The aim is to find the share of Ti replaced by Hf at which TiC (rock salt) reaches a density of 6.8 g/cm³, to within 0.4 g/cm³. We use PBE calculations, run in ABINIT. The settings we can compute are limited to 0, 25, 50, 75 and 100 %.

We start at 0 %, which gives 4.9 g/cm³. A first run at the outermost setting gave a value that was too low. The only way to go from there is toward the other end, so we tried 25 % next and got 7.1 g/cm³. With that, the result is within the tolerance and the search is done.